Tuning the density of TeSe2 (C2/m) by biaxial strain in the (100) plane

Using GPAW 26.7.0 with r2SCAN+D3(BJ), we searched for the biaxial strain in the (100) plane that brought the density of TeSe2 (C2/m) to 5.08 g/cm³, within a tolerance of 0.02 g/cm³. Only the settings -4.5, -3, -1.5 and 0 % were available for the calculations.

We started at 0 % and obtained 4.97 g/cm³. The result was too low, so the next setting was taken on the side indicated by the relation that stretching a crystal usually lowers its density. -3 % was then calculated, giving 5.20 g/cm³. A straight line through the last two runs reached the target at about -1.4 %. The nearest available setting, -1.5 %, gave 5.08 g/cm³. This value fell within the tolerance, so the search was concluded after three runs.